# Search over strain along [100] under uniaxial stress for a set density of states near the Fermi level in Al3CoPtIr (P4mm)

For Al3CoPtIr (P4mm), the strain along [100] under uniaxial stress is varied until the density of states near the Fermi level comes within 0.004 states/eV per atom of 0.413 states/eV per atom. All runs use PBEsol in VASP. Calculations can be run at -1.6, -0.8, 0, +0.8 and +1.6 % and at no other settings.

The search starts at 0 %. The result there is 0.380 states/eV per atom. This falls short of the target. To learn which way the value moves, the next run is at +1.6 %. The result is 0.425 states/eV per atom. The last two points, joined by a straight line, meet the target at about +1.17 %. The closest setting on offer is +0.8 %. There the value is 0.403 states/eV per atom. The search ends without a match. The target of 0.413 states/eV per atom falls between the results for the neighbouring settings +0.8 % and +1.6 %. Neither result is within the tolerance. The best is +0.8 %, with 0.403 states/eV per atom. A straight line between them would reach the target at about +1.16 %.

The complete set of runs is tabulated here in sequence.

| strain (%) | DOS within 0.2 eV of the Fermi level (states/eV per atom) |
|---|---|
| 0 | 0.380 |
| 1.6 | 0.425 |
| 0.8 | 0.403 |